Using PET-OMAD-S in UPET, we search for the pressure that gives VB2 (P6/mmm) a bulk modulus of 290.93 GPa, within 2.00 GPa. The choice is limited to 0, 5, 10 and 15 GPa, because runs were possible only at these settings.

The first run, at 0 GPa, gives 282.83 GPa.
With the first run at the limit of the range and its value too low, only the settings on the far side were left to try. 5 GPa came next and gave 283.27 GPa.
The last step was in the right direction but too short. Continuing to 10 GPa gives 290.30 GPa.
This meets the target within the tolerance, which ended the search.

For reference, the runs above are listed in the table below in the order they were performed.

```
pressure (GPa)  bulk modulus (GPa)
0                           282.83
5                           283.27
10                          290.30
```